### Finding the shear strain between [1-100] and [0001] that gives InN (wurtzite) a target band gap

We run VASP with HSE06 at several values of the shear strain between [1-100] and [0001] until the band gap of InN (wurtzite) lies within 0.005 eV of 0.645 eV. We restrict the calculations to the settings 0, +1.5, +3 and +4.5 %, since the setup admits no others.

At 0 %, the first calculation yields 0.743 eV. The value from the first run is too high. That run used an extreme setting, so the search moves to the one side left open and tries +1.5 %. The result is 0.718 eV. We keep the direction and extend it to +3 %. The result is 0.685 eV. From a linear estimate through the last two points, the target lies at about +4.8 %. At the nearest setting, +4.5 %, we find 0.647 eV. That meets the tolerance, so no further run is needed.